### Setting the lattice parameter c of MoP (WC type): a search over share of P replaced by As

Search over share of P replaced by As for MoP (WC type). Goal: lattice parameter c 3.2063 Å ± 0.0090 Å. Each run uses r2SCAN in VASP 6.6.1. Runs are available only at 0, 33.3, 66.7 and 100 %.

At 66.7 % the result is 3.2762 Å. Too high. With one run the direction is unknown, so a second run is made at 0 %: 3.1820 Å.

The results at 0 % and 66.7 % enclose the target, so 33.3 %, which lies between them, is tried next. Result: 3.2284 Å. Settings 0 % and 33.3 % are neighbours, and the target 3.2063 Å falls between their results. Both lie outside the tolerance, so no setting is accepted. 33.3 % comes closest, with 3.2284 Å. By linear interpolation the target corresponds to roughly 17 %.